## Biaxial strain in the (11-20) plane and the volume per atom of Si5Ge6C (P3m1)

Calculations with PBEsol in VASP show at which biaxial strain in the (11-20) plane the volume per atom of Si5Ge6C (P3m1) comes to 19.490 Å³, within 0.030 Å³. The calculations can be done at -2.4, -1.6, -0.8 and 0 % only.

At 0 %, the first run yields 19.733 Å³. The value so far is too high. It is known that stretching a crystal usually gives it more volume. The next run therefore used -0.8 % and gave 19.511 Å³. This is within the tolerance, and the search ends.